# A crystal with a set formation energy, chosen from crystals that contain titanium

This section searches 10 crystals that contain titanium for one whose formation energy is -0.601 eV/atom, within 0.030 eV/atom. Each candidate is calculated in turn with revPBE in GPAW. The following table lists the candidates and their mean atomic masses, which are already known.

\begin{tabular}{lr}
\hline
candidate & mean atomic mass (u) \\
\hline
TiTaMo2 (P4/mmm) & 105.18 \\
Ti6AlSiC4 (P-6m2) & 32.53 \\
TiMoC (P3m1) & 51.94 \\
TiTaMo2 (Heusler) & 105.18 \\
TiTa2VC2 (P3m1) & 80.79 \\
Ti4Cu3Ir (P4/mmm) & 71.79 \\
Ti8C5 (R-3m) & 34.08 \\
TiTaRu2 (Heusler) & 107.74 \\
TiNbC (P3m1) & 50.93 \\
TiWC (P3m1) & 81.24 \\
\hline
\end{tabular}

The search is guided by earlier results for crystals that contain titanium, in which those with a higher mean atomic mass mostly also have a higher formation energy.

Starting with Ti4Cu3Ir, the calculation gives -0.268 eV/atom. With the value too high, a candidate with a lower mean atomic mass follows. Ti8C5, whose mean atomic mass is 34.08 u, gives -0.780 eV/atom. According to a straight line through the last two results, a mean atomic mass of about 47.26 u should meet the target. The closest of the remaining crystals is TiNbC, with 50.93 u, which gives -0.594 eV/atom. This crystal is the one that was looked for, and the search ends after three runs.